This section searches for the biaxial strain in the (0001) plane that gives Mo4Te7Se (P3m1) a band gap of 0.70 eV, with a tolerance of 0.01 eV. All runs use HSE06@PBE, as implemented in GPAW 26.7.0. The structures used here had been relaxed with rev-vdW-DF2 in a previous step. Calculations are available only at 0, +0.5, +1 and +1.5 %.

We start at 0 %, which gives 0.93 eV.

The value from the first run, at the end of the range, is too high. The search therefore continues on the one remaining side with +0.5 %, which yields 0.84 eV.

Drawing a straight line through the last two results gives about +1.28 % for the target. We use +1.5 %, the nearest available setting, and obtain 0.70 eV.

This meets the target of 0.70 eV within the tolerance, and no further runs are needed.